The aim is to find the biaxial strain in the (100) plane at which Al3CoNi (Imm2) has a density of 5.061 g/cm³, to within 0.006 g/cm³. Calculations were performed with PBEsol using VASP. Results exist for the settings -1, -0.5, 0, +0.5 and +1 % only. Intermediate settings were not computed.

The first run, at 0 %, gives 5.095 g/cm³. As stretching a crystal usually lowers its density, and the value obtained so far was too high, the search continued with +0.5 %. The result was 5.064 g/cm³. The result is close enough to 5.061 g/cm³, so no further runs are needed. The search took two runs.